We had 9 tin vacancies in crystals that contain carbon and wanted one with a defect formation energy of 2.751 eV, give or take 0.200 eV. Each candidate took its own PET-OMAD-S calculation in UPET, one after the other. The table below gave the maximum shift of a host atom for every candidate, taken from earlier calculations.

| candidate | crystal structure | defect | max. shift of a host atom (Å) |
|---|---|---|---|
| TaSi3SnC3 | Pmm2 | Sn vacancy, cell of 31 atoms | 0.18 |
| Si2GeSnC2 | P3m1 | Sn vacancy, cell of 23 atoms | 0.23 |
| SnGeSiC | P3m1 | Sn vacancy, cell of 35 atoms | 0.46 |
| GeSn2C | R3m | Sn vacancy (3-fold site), cell of 27 atoms | 0.66 |
| Ti2SnC | P6_3/mmc | Sn vacancy, +1.6% biaxial strain in the (0001) plane, cell of 31 atoms | 0.03 |
| Si5Sn2C | Cmm2 | Sn vacancy, cell of 31 atoms | 0.63 |
| Ge2Sn3C | P3m1 | Sn vacancy (next to 1 C), cell of 23 atoms | 0.68 |
| Si3Ge3Sn2C2 | R3m | Sn vacancy (4-fold site), cell of 29 atoms | 0.59 |
| TaSiSnC | Pmm2 | Sn vacancy, cell of 31 atoms | 1.46 |

For tin vacancies in crystals that contain carbon, earlier results suggested that when the maximum shift of a host atom was larger, the defect formation energy was mostly lower. That steered the choice. We picked the Sn vacancy in SnGeSiC to start with, and it came out at 4.134 eV. To bring the value down, the next pick had a larger maximum shift of a host atom. It was the Sn vacancy in GeSn2C, whose maximum shift of a host atom was 0.66 Å, and the result was 2.828 eV. This was the crystal we wanted, so we stopped there.